# Search among films with (11-20) faces that contain germanium for a target electron affinity

We look for a crystal among 14 films with (11-20) faces that contain germanium with an electron affinity of 2.87 eV, to within 0.05 eV. Each run covers one candidate, with PBEsol in SIESTA. Known band gap of the candidates, from earlier calculations:

```
candidate	crystal structure	film	band gap (eV)
SnGeSiC(11-20)	P3m1	3.7 Å	0.75
Ge2Sn(11-20)	P-3m1	4.2 Å, H-capped	1.67
ZnGeO3(11-20)	R-3	7.5 Å	2.01
Si3GeSn2C4(11-20)	R3m	3.4 Å	0.73
GePb4Te4Se(11-20)	R3m	6.6 Å	0.54
GeSn(11-20)	P3m1	8.6 Å, H-capped	0.59
GePb2C(11-20)	R3m	4.0 Å	0.48
SiGeSn2(11-20)	P3m1	6.4 Å, H-capped	1.63
Si2GeSn(11-20)	R3m	6.1 Å, H-capped	1.50
Si2Ge3Sn(11-20)	P3m1	4.1 Å, H-capped	2.07
SiGe3(11-20)	P3m1	7.9 Å, H-capped	1.50
SiGe2Sn(11-20)	R3m	6.2 Å, H-capped	1.38
Si2GeSnC2(11-20)	P3m1	3.5 Å	0.56
Ge(11-20)	P6_3/mmc	6.1 Å, H-capped	2.04
```

Earlier results for films with (11-20) faces that contain germanium show that those with a larger band gap mostly have a smaller electron affinity. This guides the choice.

1. The first candidate is SiGeSn2(11-20), with an electron affinity of 3.31 eV.
2. This is too high, so next is a crystal with a larger band gap: Ge(11-20), with 2.04 eV. It gives 2.86 eV.

This is the crystal that was looked for, and the search ends.